### A beginner's guide to choosing among crystals of three elements by mean nearest-neighbour distance

Here we search 13 crystals of three elements for one with a mean nearest-neighbour distance of 2.4898 Å, with a tolerance of 0.0300 Å. Each step is a SevenNet-0+D3(BJ) calculation in SevenNet for a single candidate. We already have the mean atomic mass for all the candidates, as listed here.

| candidate | structure | mean atomic mass (u) |
|---|---|---|
| ScCuS2 | P3m1 | 43.2 |
| Hf3Se2S4 | Cm | 91.3 |
| GeSnO4 | Pmmm | 42.6 |
| MgSnO2 | Imma | 43.8 |
| W2Se3S | P-3m1 | 106.1 |
| Sb4Te3S3 | C2/m | 96.6 |
| ScGaO3 | Cm | 32.5 |
| In6Se5S | Cm | 93.0 |
| AlIn4P5 | R3m | 64.1 |
| ZrSi3S8 | P-3m1 | 36.0 |
| Ce3ZrO8 | P4/mmm | 53.3 |
| MnCdTe2 | R3m | 105.6 |
| Cd2HgF6 | C2/c | 59.9 |

A useful pattern from earlier results: among crystals of three elements, a higher mean atomic mass mostly comes with a larger mean nearest-neighbour distance. We will use this as a guide. We start with MgSnO2. The calculation gives 2.0616 Å. To bring the value up toward the target, we try Hf3Se2S4, with a higher mean atomic mass of 91.3 u. The result is 2.5566 Å. The result is above the target. Following the rule of thumb, we move to a lower mean atomic mass and choose AlIn4P5 (64.1 u), which gives 2.4855 Å. We are now close enough to the target of 2.4898 Å, and this crystal is the one we wanted.